This search looked among 14 crystals of space group R3 for one with a band gap of 3.980 eV, within 0.100 eV. Candidates were calculated one after another using PBE+D3(BJ) in CP2K.

Earlier calculations had already given the volume per atom for every candidate, as shown in the following table.

```
candidate      volume per atom (Å³)
AlGaIn2Se6                    23.42
Li3SI                         20.09
MgZnCd2Sn4O12                 12.57
Ag3SI                         22.79
Sn3SeS5                       23.06
AlGa2InSe6                    22.38
ZnCdSn2O6                     12.61
MgCdSn2O6                     12.54
MgZnSn2O6                     11.76
Ca3SiGe5                      22.75
Sn3Se5S                       25.26
AlGa2InO6                     10.31
CdGeCl6                       25.20
LuAl2GaO6                     10.08
```

Candidates were chosen using a trend seen in earlier results for crystals of space group R3, where a larger volume per atom mostly came with a smaller band gap. The search started from ZnCdSn2O6, which gave 0.975 eV. To raise the value, a smaller volume per atom was needed. AlGa2InO6, with a volume per atom of 10.31 Å³, came next and gave 2.418 eV. Being too low, this pointed to a crystal with a smaller volume per atom. The choice was LuAl2GaO6, with 10.08 Å³, and it gave 4.033 eV. The search ended here, since this crystal was the one being looked for.